Using LDA in GPAW, we search 11 crystals of three elements for one with a band gap of 3.4 eV, allowing a deviation of 0.1 eV. Candidates are calculated one at a time. The crystal structures were relaxed beforehand with PBE, a different method from the one used for these calculations.

We already have the mean atomic mass for all candidates, as listed below.

| candidate | structure | mean atomic mass (u) |
|---|---|---|
| NaSbO2 | C2/c | 44.19 |
| VGaGe2 | P6_3mc | 66.48 |
| Ti4Si3Ge | C2/m | 43.54 |
| YScO3 | cubic perovskite | 36.37 |
| KNaCl2 | R-3m | 33.25 |
| Zr2VZn3 | R-3m | 71.59 |
| InMo6As | Pm-3 | 95.68 |
| ZrSiC2 | P6_3mc | 35.83 |
| CdSeO4 | Pmn2_1 | 42.56 |
| ZrTiO4 | Pmmm | 33.85 |
| ScTaO4 | Cmc2_1 | 48.32 |

Earlier results for crystals of three elements show that those with a higher mean atomic mass mostly have a smaller band gap. We use this to guide the choice of the next candidate.

1. For InMo6As, the first candidate, the calculated band gap is 0.0 eV.
2. That is too low. Moving to a lower mean atomic mass, we take ScTaO4, whose mean atomic mass is 48.32 u. Its result is 3.3 eV.

That is close enough to 3.4 eV, and the search among the crystals is complete.